Searching crystals that contain aluminium for a given band gap

Consider 9 crystals that contain aluminium. Using RPBE in SIESTA 5.4.2, we calculate the band gap candidate by candidate until one reaches 3.1 eV within 0.1 eV.

Earlier calculations give the formation energy of each candidate, as listed in the table below.

| candidate | formation energy (eV/atom) |
|---|---|
| ScAlN2 (R3m) | -1.4480 |
| Al3Ga3Ni2Pt2 (Pm) | -0.6126 |
| Al8CuAg3 (C222) | 0.0311 |
| Al3W (I4/mmm) | -0.1009 |
| MgAl2S4 (spinel) | -1.1668 |
| Al3InO6 (R3) | -2.4066 |
| AlSb (wurtzite) | -0.2113 |
| TiAlRu2 (Heusler) | -0.7420 |
| ScAlN2 (P3m1) | -1.4687 |

For crystals that contain aluminium, earlier results indicate that formation energy and band gap mostly run against each other. A higher formation energy tends to mean a smaller value of band gap, and we let this steer the search.

For AlSb, our first candidate, the result is 1.0 eV. This is too low, so we turn to a crystal with a lower formation energy: ScAlN2 (R3m), whose formation energy is -1.4480 eV/atom. It gives 3.0 eV. With this result the search ends, since the crystal matches the target of 3.1 eV.